### Matching a wanted volume per atom across crystals that contain lanthanum

The task: find one of 12 crystals that contain lanthanum whose volume per atom is 18.565 Å³, within 0.700 Å³. We calculate candidates one by one with SevenNet-l3i5 in SevenNet. The mean atomic mass of every candidate is already known. The table lists it.

```
candidate           mean atomic mass (u)
La3LuZr4O14 (R-3m)                  53.7
La4BiSb (Cmmm)                     147.7
LaInSb (I4_1md)                    125.2
La2O3 (P-4m2)                       65.2
LaScAlBiO6 (R3)                     51.6
LaFe2RuO6 (R3)                      44.8
LaLuGa2S6 (P4/mmm)                  64.6
LaLuYScO6 (R3)                      54.4
LaLuO3 (P3m1)                       72.4
La3InO (Pm-3m)                     109.5
LaGdCuO4 (I4mm)                     60.5
LaYSc2O6 (Cm)                       41.4
```

Earlier data on crystals that contain lanthanum show a trend. Those with a higher mean atomic mass mostly also have a larger volume per atom. We let this trend guide the search.

Candidate one is La4BiSb. The calculation gives 33.770 Å³.

Too high. La2O3 has a lower mean atomic mass, 65.2 u. Its result is 18.802 Å³.

This is within the tolerance of the target, and the search stops after two runs.